Our goal is a bulk modulus of 37.5 GPa for Mg (hcp), within 0.4 GPa, and the setting we can change is the pressure. We find it by running PET-OMAD-S calculations in UPET 0.3.1. To answer this, we work with a short list of settings: 0, 0.5, 1 and 2 GPa. No other settings can be used for the runs.

To start, we run the calculation at 0 GPa. It gives 35.5 GPa. With 0.5 GPa, the next run gives 37.5 GPa. We chose this setting because the first run, made at one end of the range, gave a value that was too low, which leaves only the settings on one side. We have reached 37.5 GPa within the tolerance, and the search ends here.